Goal: among 14 films that contain phosphorus, one with an electron affinity of 4.70 eV, within 0.08 eV. The electron affinity is calculated per candidate with LDA in VASP. These calculations start from structures relaxed with PBEsol. Known values of the band gap from earlier calculations are given for all candidates in the table below.

| candidate | crystal structure | film | band gap (eV) |
|---|---|---|---|
| NaPN2(110) | I-42d | 10.5 Å | 2.891 |
| AlGa2In2P5(11-20) | R3m | 7.9 Å | 1.207 |
| Al4SbAs2P(010) | Cm | 6.1 Å | 0.154 |
| BP(10-10) | wurtzite | 8.3 Å | 0.618 |
| AlGaIn2P4(010) | Cm | 10.0 Å | 1.340 |
| AlIn4As2P3(010) | Cm | 8.3 Å | 1.173 |
| Ga3AsP2(100) | I-4m2 | 7.8 Å | 0.943 |
| AsP(11-20) | R3m | 5.4 Å | 0.252 |
| AlInP2(11-20) | R3m | 8.0 Å | 1.347 |
| AlIn2P3(100) | I-4m2 | 6.1 Å | 0.416 |
| AlPO4(001) | P2_1 | 4.5 Å | 5.550 |
| AlIn2AsP2(11-20) | P3m1 | 4.1 Å | 1.748 |
| Al5As4P(100) | Imm2 | 4.0 Å | 1.927 |
| Al6As5P(010) | Cm | 12.0 Å | 0.953 |

Earlier results for films that contain phosphorus show that those with a larger band gap mostly have a smaller electron affinity. This guides the choice of the next candidate. First we calculate AlGaIn2P4(010): the electron affinity is 4.22 eV. We need a higher value and therefore a smaller band gap. The next candidate, AlIn2P3(100) (0.416 eV), yields 5.07 eV. The last two results, joined by a straight line, point to a band gap near 0.818 eV. Running Ga3AsP2(100), whose band gap of 0.943 eV is the nearest among those left, gives 4.39 eV. Drawing a straight line through the last two results gives a band gap of about 0.703 eV for the target. Next, then, is BP(10-10) (0.618 eV), with 4.69 eV. The search ends with this crystal, which meets the target after four runs.